At which pressure does the lattice parameter c of Cu3Pd (P4/mmm) come to 25.660 Å, within 0.010 Å? Calculations with PET-OMat-S in UPET answer this. Only the settings 0, 1.5, 3 and 4.5 GPa are available for this search.

At 0 GPa, the first calculation gives 25.819 Å. The value so far is too high. Since pressure usually shortens the lattice parameters, the search moves to 1.5 GPa, which gives 25.736 Å. A straight line through the two latest results meets the target near 2.9 GPa. The closest available setting is 3 GPa, which gives 25.656 Å. With this result inside the tolerance, the search concludes after three runs.

All runs appear below in the sequence in which they were carried out.

```
pressure (GPa)   c (Å)
0               25.819
1.5             25.736
3               25.656
```